We want a crystal with a volume per atom of 17.59 Å³, give or take 0.50 Å³, from a set of 14 crystals that contain cadmium. Each candidate gets its own HSE06 calculation in VASP. The table below gives the mean atomic mass of each candidate, which is known beforehand.

```
candidate     structure  mean atomic mass (u)
InCdAsTe            R3m                 107.4
CdCu2GeSe2S2         C2                  66.8
BeCdGe2As4          I-4                  70.8
MnCdTe2           P-4m2                 105.6
ZnCd3Te2SeS          Pm                  96.1
Be4CdSe3S2        I-4m2                  44.9
CdP2             Pna2_1                  58.1
CdCu2I4           I-42m                 106.7
AlCdCuHgSe4         I-4                  89.9
CdCu2SnSe2S2         C2                  72.5
CdTe             P6_422                 120.0
CdHgSeS            P3m1                 106.0
GaCdSbSe            R3m                  95.7
MgCd2Te3           P3m1                 105.3
```

For crystals that contain cadmium, the mean atomic mass and the volume per atom have mostly risen together in earlier results. So we pick candidates with that in mind. For ZnCd3Te2SeS, the first candidate, the calculation gives 29.56 Å³. That is too high, so next is a crystal with a lower mean atomic mass. This is Be4CdSe3S2, at 44.9 u, and it gives 17.83 Å³. This is the crystal we were looking for, so the search stops here.